We seek the strain along [0001] under uniaxial stress at which Ga2In2AsP3 (R3m) has a transverse strain of 0.373 %, to within 0.080 %, and determine it with MACE-MPA-0 calculations in MACE 0.3.16. Calculations are available only at the following settings: -3, -1.5, +1.5 and +3 %.

The first run, at +1.5 %, gives -0.372 %. It helps here to recall that a crystal that is stretched in one direction usually shrinks across it. The value obtained so far is too low, so the next run uses -3 %, on the side this indicates, and yields 0.806 %. The last two runs, joined by a straight line, point to roughly -1.3 %. At -1.5 %, the nearest available setting, the result is 0.398 %. This lies within the tolerance of the target, so the search ends after three runs.